The target is a volume per atom of 27.47 Å³ for LaCeCd3Pb3 (P-4m2), with a tolerance of 0.07 Å³. The biaxial strain in the (100) plane is varied, and each setting is calculated with r2SCAN in VASP. Only the values -2.4, -1.2, 0, +1.2 and +2.4 % can be sampled in the calculations.

The first run, at 0 %, gives 27.16 Å³. The value so far is too low. We know that stretching a crystal usually gives it more volume. The next run therefore used +1.2 %. It gave 27.48 Å³. The result is within the tolerance, so the search stops. In total we made two runs.